The question here is which biaxial strain in the (001) plane sets the volume per atom of LiNbO3 (C2/m) to 13.301 Å³, within 0.050 Å³, and we answer it with PBE calculations in Quantum ESPRESSO. Calculations are possible at -1, 0, +1 and +2 % and at no intermediate or further settings.

Our first run uses 0 % and returns 12.624 Å³. So far the result is too low, and stretching a crystal usually gives it more volume. The search therefore continues with +2 % and obtains 13.326 Å³. This lies within the tolerance of the target, so the search ends. An interpolation between the runs places exactly 13.301 Å³ at about +1.93 %.